Exercise: search 14 crystals of three elements for a Young's modulus of 44.30 GPa. The tolerance is 7.00 GPa. We calculate one candidate at a time with SevenNet-0 in SevenNet 0.13.0. We already know the volume per atom for every candidate from earlier calculations. They are collected in the following table.

```
candidate  structure  volume per atom (Å³)
MgBi2O6      P-42_1m                 13.75
Cu2ICl          P3m1                 23.71
AlCoAu          P3m1                 14.38
ZnSiO3           R-3                  9.36
VCrB2             Cm                  8.74
Zr3MoN4        P-6m2                 11.65
TaNbW2          Pmmm                 17.13
ZnGeTe2         R-3m                 25.61
HfNF          Pmn2_1                 13.86
AlInP2         P-4m2                 23.45
PdSeS          P2_13                 18.75
AlAuSe2     P6_3/mmc                 24.03
FeAsI         Pmn2_1                 19.40
Mg3ZnS4        Pm-3m                 17.57
```

Earlier results for crystals of three elements show a trend. Those with a larger volume per atom mostly have a lower Young's modulus. We use this to guide the choice.

We start with MgBi2O6. The calculation gives 115.00 GPa. The result exceeds the target. The next candidate should have a larger volume per atom. We take FeAsI, whose volume per atom is 19.40 Å³, and obtain 120.33 GPa. This is unexpected. The result for FeAsI is further from the target, although its volume per atom pointed the other way. Other factors besides the volume per atom must matter. We carry on. We are above the target. We therefore move to a larger volume per atom. The candidate ZnGeTe2 has 25.61 Å³ and gives 46.48 GPa. The tolerance is met. We have found the crystal after three runs.